## Band gap of AlGa7N8 (Cm) and the pressure required for a given value

The task is to find the pressure at which AlGa7N8 (Cm) has a band gap of 2.489 eV, to within 0.010 eV. The answer is sought through LDA calculations in GPAW. Before these calculations, the structures were relaxed with r2SCAN. Runs can be performed only at 0, 2, 4, 6 and 8 GPa.

Starting at 4 GPa, one obtains 2.417 eV.

This is too low, and a single run cannot show which way to move, so a second run is made at 8 GPa. It gives 2.545 eV.

The straight line through the two most recent results meets the target at about 6.2 GPa. The nearest possible setting is 6 GPa, and it gives 2.482 eV.

That result lies within the tolerance, and the search is complete.